## Matching a required minimum direct gap within a set of crystals that contain barium

Among 10 crystals that contain barium, one is sought whose minimum direct gap equals 7.209 eV within 0.300 eV. The candidates are calculated one after the other with r2SCAN in GPAW.

The candidates are listed below together with their known mean atomic mass.

| candidate | structure | mean atomic mass (u) |
|---|---|---|
| Ba2ZrPbO6 | Fm-3m | 67 |
| BaZr2PbO6 | Cm | 62 |
| Ba2MgTeO6 | Fm-3m | 52 |
| Ba2ZrTiO6 | Pmm2 | 51 |
| Ba4Nb2O9 | P-3m1 | 59 |
| BaAu2S2 | I4/mmm | 119 |
| BaSrHgP2 | Cmc2_1 | 97 |
| BaCaF4 | P4/mmm | 42 |
| BaTe | rock salt | 132 |
| BaAlBO3F2 | P-62c | 33 |

Among crystals that contain barium, the minimum direct gap has in earlier results mostly fallen as the mean atomic mass rises, and the search is guided accordingly.

For Ba2MgTeO6, the first candidate, the calculation gives 3.003 eV. The result lies below the target. The next choice is therefore BaAlBO3F2, whose mean atomic mass of 33 u is lower. Its result is 7.383 eV. As this agrees with the target value of 7.209 eV within the tolerance, this crystal is the one sought.